Using PBEsol in Quantum ESPRESSO 7.5, we look for the biaxial strain in the (001) plane that brings the phonon-limited hole mobility at 300 K of GaAs (zinc blende) to 810 cm²/(V s), with a tolerance of 60 cm²/(V s). Mobilities combine HSE06 bands (VASP) with GGA electron–phonon couplings (Quantum ESPRESSO). The available settings are limited to 0, +1.5, +3 and +4.5 %.

Our first try is at +3 %, which gives 1283 cm²/(V s).
Too high so far. To see which way the value moves, we make a second run at 0 %, which gives 405 cm²/(V s).
The last two runs, joined by a straight line, put the target at roughly +1.4 %. At +1.5 %, the closest setting to that, the result is 797 cm²/(V s).
This is close enough to the target, and no further runs are needed.